**Finding the biaxial strain in the (0001) plane that gives SiO2 (P3_121) a chosen density**

At what biaxial strain in the (0001) plane does the density of SiO2 (P3_121) reach 2.551 g/cm³, to within 0.010 g/cm³? We answer this with calculations using PW91 in SIESTA 5.4.2. We can carry out runs at -2.4, -1.2, 0, +1.2 and +2.4 % and at no other settings.

We begin at 0 % and obtain 2.601 g/cm³.

So far the value is too high. Physics gives a clear hint here: stretching a crystal usually lowers its density. Following that hint, we move to +2.4 % and obtain 2.493 g/cm³.

By a straight-line estimate from the two latest runs, we need about +1.1 %. The closest setting is +1.2 %, which gives 2.546 g/cm³.

This meets the tolerance, and no further runs are needed.